Films with (010) faces that contain tin screened for work function

The task is to identify which of 11 films with (010) faces that contain tin has a work function within 0.020 eV of 4.453 eV, calculating the work function with PBEsol in VASP for one candidate at a time. Earlier calculations give the mean nearest-neighbour distance of each candidate, listed below.

| candidate | crystal structure | film | mean nearest-neighbour distance (Å) |
|---|---|---|---|
| In2AuSn2(010) | Fmm2 | 7.3 Å | 3.0175 |
| AuPdSn4Sb4(010) | – | 12 Å, Sb at the surface | 2.7756 |
| CuAg3Sn2(010) | Immm | 8.4 Å | 2.7285 |
| Nb2SnS(010) | Imm2 | 7.1 Å | 2.5465 |
| InPtSn(010) | Pmmn | 9.1 Å | 2.7146 |
| CuAuSn2(010) | Pnnm | 10.9 Å | 2.6468 |
| In4AuPdSn4(010) | – | 12 Å, In at the surface | 2.7830 |
| Si3Sn2C(010) | Imm2 | 5.9 Å | 2.2039 |
| NiCu2Sn(010) | P2_1/m | 4.3 Å | 2.5209 |
| CuAuSn8(010) | C222 | 11.6 Å | 2.7355 |
| GeSn2N4(010) | P2_1/m | 5.0 Å | 1.9005 |

Among films with (010) faces that contain tin, a larger mean nearest-neighbour distance has mostly gone with a smaller work function in earlier results, and the search uses this as a guide.

1. The first candidate is GeSn2N4(010), with a work function of 5.734 eV.
2. To bring the value down, AuPdSn4Sb4(010) is chosen for its larger mean nearest-neighbour distance of 2.7756 Å. It yields 4.295 eV.
3. Joining the last two results by a straight line gives a mean nearest-neighbour distance of roughly 2.6795 Å. Among those left, CuAuSn2(010) is nearest at 2.6468 Å. It yields 4.443 eV.

This is the crystal the search was looking for.